The task is to find, among 12 crystals that contain lead, one with a minimum direct gap of 5.84 eV to within 0.20 eV. I run PBE0@PBE in GPAW 26.7.0 for one candidate after another. I took the structures from an earlier relaxation with PBE.

For every candidate, the mean atomic mass is known in advance and given below.

```
candidate	structure	mean atomic mass (u)
ZnPbTeSe	P3m1	120
CsPbI3	P4/mbm	144
Cs2SnPbI6	P4/mmm	135
BaZr2PbO6	Amm2	62
SrPbF4	R-3m	62
KPbCl3	cubic perovskite	71
Ca3PbF8	Pm-3m	40
Si2SnPbO8	Pmmm	43
Rb2SrPbBr6	P2_1/c	95
Sn2PbTe2Se	P2_1/m	130
SiGe2PbS5	Cm	60
SrZr2PbO6	Amm2	57
```

For crystals that contain lead, earlier results link a higher mean atomic mass to a lower value of minimum direct gap in most cases. I pick candidates with this in mind.

1. For CsPbI3, the first candidate, the minimum direct gap comes out as 2.82 eV.
2. Since this falls short, the next candidate should have a lower mean atomic mass. I choose Rb2SrPbBr6, at 95 u, and get 4.07 eV.
3. Too low, so I move to a lower mean atomic mass and pick BaZr2PbO6 (62 u). The result is 5.85 eV.

That matches the target of 5.84 eV within the tolerance, and I stop after three runs.